We want a crystal with a minimum optical phonon frequency of 63 cm⁻¹, give or take 2 cm⁻¹, from a set of 10 crystals that contain antimony. Each candidate gets its own r2SCAN calculation in VASP 6.6.1.

The mean atomic mass of every candidate is already known and listed below.

| candidate | mean atomic mass (u) |
|---|---|
| GaIn2SbAs2 (Imm2) | 95 |
| TaNb3Sb4 (Pmm2) | 118 |
| B3SbAsP (Cm) | 43 |
| AlIn3SbP3 (Amm2) | 73 |
| AlGa3SbP3 (Amm2) | 56 |
| KMgSb (P4/nmm) | 62 |
| KHgSb (P6_3/mmc) | 120 |
| In3AgSb2Te2 (P-4m2) | 119 |
| Al4Sb2AsP (Cm) | 57 |
| Ga3Sb2P (Imm2) | 81 |

Among crystals that contain antimony, a higher mean atomic mass has mostly gone with a lower minimum optical phonon frequency in earlier results. That guides the choice here. First up is AlIn3SbP3, with a minimum optical phonon frequency of 52 cm⁻¹. The last result sits below the target. Next comes Al4Sb2AsP, with its lower mean atomic mass of 57 u, and it gives 63 cm⁻¹. At 63 cm⁻¹, Al4Sb2AsP meets the target.